Calculations with SevenNet-l3i5+D3(BJ) in SevenNet are used to identify the share of Sr replaced by Mg that brings the Young's modulus of SrO (rock salt) to 167.2 GPa, within 3.0 GPa. The set of permitted settings comprises 0, 25, 50 and 75 % and nothing beyond these.

The search begins at 0 %, where the result is 141.1 GPa. At the limit of the range the value obtained was lower than required. The search therefore moves inward to 50 %, for which the calculation gives 167.3 GPa. The target is thereby reached within the tolerance, and the search closes after two runs.